This section determines, by SCC-DFTB calculations in DFTB+ 25.1, the strain along [0001] under uniaxial stress for which the minimum direct gap of Si (R-3) is 0.79 eV, within 0.01 eV. The setting can take only the values -1, -0.5, 0, +0.5 and +1 %, and no others are available for calculation.

At 0 %, the first run yields 0.83 eV.

Since the value is too high and its dependence on the setting is not yet known, a further run is made at −1 %. It gives 0.89 eV.

A straight line through the last two runs reaches the target at about +0.67 %. The nearest available setting, +0.5 %, gives 0.79 eV.

As this is within the tolerance of the target value, no further runs were made. The search required three runs.